Finding a crystal with a set surface energy among films with (010) faces that contain phosphorus

This part of the report searches 8 films with (010) faces that contain phosphorus for one with a surface energy of 0.75 J/m², within 0.01 J/m², and the surface energy of each candidate is calculated in turn with PBEsol in VASP 6.6.1. Earlier calculations provide the mean nearest-neighbour distance of all the candidates, and these values are collected in the following table.

```
candidate	crystal structure	film	mean nearest-neighbour distance (Å)
Pd3P(010)	Pnma	3.7 Å	2.29
MgSiP2(010)	Pna2_1	8.1 Å	2.27
In3SbAsP(010)	Cm	8.7 Å	2.59
GaIn3As2P2(010)	Cm	8.3 Å	2.46
Al6Sb3AsP2(010)	Cm	12.4 Å	2.45
AlGa2AsP2(010)	Cm	3.9 Å	2.31
Al3GaSb3P(010)	Cm	8.5 Å	2.51
Mg2Be4P3N(010)	Cm	7.0 Å	1.99
```

Since earlier results for films with (010) faces that contain phosphorus show that a larger mean nearest-neighbour distance generally comes with a lower surface energy, this was used as a guide in the search.

Starting with In3SbAsP(010), the surface energy comes out as 0.51 J/m². Since the result is too low, I chose a crystal with a smaller mean nearest-neighbour distance next, namely Al6Sb3AsP2(010) (2.45 Å), and it gives 0.63 J/m². From a linear estimate based on the last two results, the target lies at a mean nearest-neighbour distance of about 2.31 Å. I therefore chose AlGa2AsP2(010), the nearest remaining candidate with 2.31 Å, which gives 0.69 J/m². The result is too low, which points to a smaller mean nearest-neighbour distance. The next candidate is therefore MgSiP2(010), with a mean nearest-neighbour distance of 2.27 Å, and it gives 0.75 J/m². Since this result lies within the tolerance, this crystal is the one being looked for, and the search was complete after four runs.